At what strain along [001] under uniaxial stress does the volume per atom of Si2GeO6 (C2) reach 13.729 Å³, within 0.010 Å³? Calculations with MACE-MPA-0 in MACE answer this. The choice of setting is limited to -1.6, -0.8, 0, +0.8 and +1.6 %.

The first setting tried is -0.8 %. It yields 13.546 Å³. So far the result is too low. We know that stretching a crystal usually gives it more volume. That points to +0.8 %, which gives 13.663 Å³.

By a linear estimate, the target lies at about +1.70 %. The closest available setting is +1.6 %, and it gives 13.726 Å³. The target is met at +1.6 %, with 13.726 Å³. That took three runs in total.

All runs described above appear below, in order.

```
strain (%)  volume per atom (Å³)
-0.8                      13.546
0.8                       13.663
1.6                       13.726
```